I searched 11 crystals of space group I-42m for a volume per atom of 24.1 Å³, allowing 0.5 Å³. The calculations were made with r2SCAN in VASP 6.6.1, one candidate after another. For all candidates the mean atomic mass was already available, as follows:

| candidate | mean atomic mass (u) |
|---|---|
| Rb2KNbO8 | 36 |
| ZnBeSn2As4 | 76 |
| Cu3PTe4 | 92 |
| LaLuGa2O6 | 55 |
| ZrZnCu2Se4 | 75 |
| CaTi2PbO6 | 44 |
| NiSi3P4 | 33 |
| Ga4SbAs2P | 73 |
| Rb2KTaO8 | 43 |
| SrCaHf2O6 | 58 |
| Mg2AlCuSe4 | 57 |

Among crystals of space group I-42m, a higher mean atomic mass has mostly gone together with a larger volume per atom in earlier results, and this guided the search.

Starting with Cu3PTe4, I obtained a volume per atom of 25.6 Å³. This value is too high. A lower mean atomic mass was called for, so I chose ZnBeSn2As4, at 76 u, which gave 23.8 Å³. This crystal is therefore the one sought, found after two runs.